We have 14 crystals that contain chromium and want the one whose elastic constant C44 is 88 GPa, give or take 4 GPa. Each candidate is calculated separately with PET-OMat-S in UPET.

For each candidate, the volume per atom is known from earlier work. The table lists them.

| candidate | structure | volume per atom (Å³) |
|---|---|---|
| ZnCr2Te4 | spinel | 26.708 |
| CrWO6 | P4/mmm | 13.791 |
| HfTi3CrN5 | I4mm | 9.998 |
| Cr2BiPO6 | R3 | 12.816 |
| Cr6GaSi | R-3m | 12.502 |
| CrMoC2 | R-3m | 9.506 |
| CrFeO3 | R32 | 10.444 |
| GdCrGe3 | P6_3/mmc | 18.502 |
| Nb5Cr4W | P4/mmm | 15.417 |
| Ta4Cr3WN8 | P-6m2 | 9.990 |
| CrAu7 | Fm-3m | 17.597 |
| NbCrMo2C2 | P3m1 | 12.344 |
| CrN | rock salt | 8.794 |
| Ti4CrN3 | P6_3/mmc | 11.131 |

Looking at earlier results for crystals that contain chromium, the ones with a larger volume per atom mostly show a lower elastic constant C44, so the volume per atom serves as a guide in the choice.

First up is CrFeO3, with an elastic constant C44 of 101 GPa. The result is above the target, so I moved to a crystal with a larger volume per atom, namely NbCrMo2C2 (12.344 Å³). That gives 86 GPa. So this crystal is the one, found after two runs.